# Target density in crystals of the Cu3Au type

Which of 11 crystals of the Cu3Au type has a density within 0.40 g/cm³ of 9.50 g/cm³? Candidates are calculated one by one with PBE in VASP.

Each candidate's mean atomic mass is known beforehand and is given in the table below.

| candidate | mean atomic mass (u) |
|---|---|
| CsMg3 | 51.46 |
| AuSi3 | 70.31 |
| Ir3B | 146.87 |
| Zr3B | 71.12 |
| WSe3 | 105.19 |
| Ti3W | 81.86 |
| Mg3Te | 50.13 |
| Pd3Sn | 109.49 |
| ScPd3 | 91.05 |
| Na3Mn | 30.98 |
| CaV3 | 48.23 |

To steer the search, the trend from earlier results for crystals of the Cu3Au type is used. Where the mean atomic mass is higher, the density is mostly higher as well.

The search starts with Na3Mn, which gives 1.79 g/cm³.

The value falls short of the target, so the search moves to a higher mean atomic mass. Ti3W, at 81.86 u, gives 8.10 g/cm³.

Joining the two most recent results by a straight line indicates a mean atomic mass of about 93.15 u. Among those left, ScPd3 (91.05 u) lies nearest and gives 9.40 g/cm³.

This crystal is the one that was looked for, and the search ends here.